A worked example: biaxial strain in the (100) plane and the band gap of SiGeSn2O8 (I-4)

The task is to find the biaxial strain in the (100) plane at which SiGeSn2O8 (I-4) has a band gap of 1.502 eV. A result within 0.010 eV counts. We use PBEsol in Quantum ESPRESSO. We can only run the calculation at a fixed set of settings. These are -0.75, 0, +0.75 and +1.5 %.

Run one, at +1.5 %, gives 1.430 eV. We started at the extreme setting. The value was too low. So we can only move in one direction, and 0 % comes next. It gives 1.587 eV. Fit a straight line to the last two points. The target falls at roughly +0.81 %. So we run at +0.75 %, the nearest setting. We get 1.506 eV. That meets the tolerance. No further runs are needed.

Here is the full list of runs. The order is the order of calculation.

```
strain (%)	band gap (eV)
1.5	1.430
0	1.587
0.75	1.506
```